So for Rb3Ge3I6Br2Cl (Cm), we're looking for the biaxial strain in the (001) plane where the band gap comes out at 0.349 eV, within 0.004 eV. The runs are PBE, done in CP2K. Structures first, then these numbers. The structures were relaxed with PBEsol. We can't pick any setting we like. We can run at -1.5, -0.75, 0, +0.75 and +1.5 %, and only there.

Start with 0 %. It comes out at 0.381 eV. We're above the target. Which way to move? One run can't say. So we try −0.75 %, and get 0.407 eV. A linear estimate from the last two runs says about +0.92 %. Closest available is +0.75 %. It gives 0.361 eV. The value moved toward the target but stopped short. So we try +1.5 %, further along. It gives 0.352 eV. That is within the tolerance. We stop here.